Among 12 zirconium-doped crystals that contain nitrogen, one with a change in volume per atom of 0.742 %, within 0.050 %, is sought. The change in volume per atom is calculated for one candidate after another with PBEsol in the unnamed plane-wave code. The table below lists the distance to the site's neighbours of the candidates as known from earlier calculations.

```json
[
  {"candidate": "TiTaNb2N4", "crystal structure": "P3m1", "defect": "Zr-doped, cell of 32 atoms", "mean distance to neighbours (Å)": 2.23},
  {"candidate": "HfTaCN", "crystal structure": "Cm", "defect": "Zr-doped, cell of 24 atoms", "mean distance to neighbours (Å)": 2.28},
  {"candidate": "ScAl2InN4", "crystal structure": "I-4", "defect": "Zr-doped, cell of 32 atoms", "mean distance to neighbours (Å)": 2.08},
  {"candidate": "Y3Sc4N7", "crystal structure": "C2/m", "defect": "Zr-doped, cell of 42 atoms", "mean distance to neighbours (Å)": 2.26},
  {"candidate": "Y3Al2GaIn2N8", "crystal structure": "Cm", "defect": "Zr-doped, cell of 32 atoms", "mean distance to neighbours (Å)": 2.24},
  {"candidate": "YNbN2", "crystal structure": "P6_3/mmc", "defect": "Zr-doped, cell of 32 atoms", "mean distance to neighbours (Å)": 2.27},
  {"candidate": "Ti2InN", "crystal structure": "P6_3/mmc", "defect": "Zr-doped, cell of 32 atoms", "mean distance to neighbours (Å)": 2.20},
  {"candidate": "HfNF", "crystal structure": "half-Heusler", "defect": "Zr-doped, cell of 48 atoms", "mean distance to neighbours (Å)": 2.23},
  {"candidate": "Ta3Nb5N8", "crystal structure": "Pm", "defect": "Zr-doped, cell of 32 atoms", "mean distance to neighbours (Å)": 2.24},
  {"candidate": "NbWCN", "crystal structure": "Pmm2", "defect": "Zr-doped, −4.5% biaxial strain in the (010) plane, cell of 32 atoms", "mean distance to neighbours (Å)": 2.21},
  {"candidate": "Hf3InN4", "crystal structure": "Pm-3m", "defect": "Zr-doped, cell of 64 atoms", "mean distance to neighbours (Å)": 2.31},
  {"candidate": "WMo3N4", "crystal structure": "Cm", "defect": "Zr-doped, cell of 32 atoms", "mean distance to neighbours (Å)": 2.23}
]
```

It is known from earlier results for zirconium-doped crystals that contain nitrogen that the change in volume per atom is mostly smaller when the distance to the site's neighbours is larger. The search is directed accordingly.

1. Zr-doped NbWCN is calculated first and yields 1.077 %.
2. The result exceeds the target, and a candidate with a larger distance to the site's neighbours is therefore chosen, namely Zr-doped TiTaNb2N4 (2.23 Å). It yields 0.756 %.

The target value of 0.742 % is reached with this crystal, after two runs in total.